For Cs2AgAuCl6 (I4/mmm), the pressure is to be found at which the density comes to 8.00 g/cm³, with a tolerance of 0.20 g/cm³. The runs are done with r2SCAN+rVV10 in the unnamed code. Runs may be carried out at -2, 0, 3, 7, 15, 30, 50, 75 and 100 GPa, and at no other settings.

A starting run at 30 GPa yields 6.70 g/cm³. Because pressure raises the density, a value that is too low indicates on which side the next setting should lie. The setting 100 GPa was taken and yielded 8.64 g/cm³. From a straight line through the last two results, the target is expected near 76.9 GPa. The run is made at 75 GPa and gives 8.07 g/cm³. Since the tolerance is satisfied, the search stops at this point, after three runs.